This section describes a search for the biaxial strain in the (110) plane that brings the magnetocrystalline anisotropy energy of Fe (bcc) to -0.0078 meV/atom, with a tolerance of 0.0010 meV/atom. All runs use PBEsol in GPAW. Only the settings 0, +1, +2 and +3 % are available for runs.

Starting at 0 %, the first result is 0.0000 meV/atom. With the first run made at a limit of the range and its value too high, settings on only one side are left for consideration. +1 % is selected next. The result is -0.0071 meV/atom. The target is thereby met within the tolerance, so no further runs are made.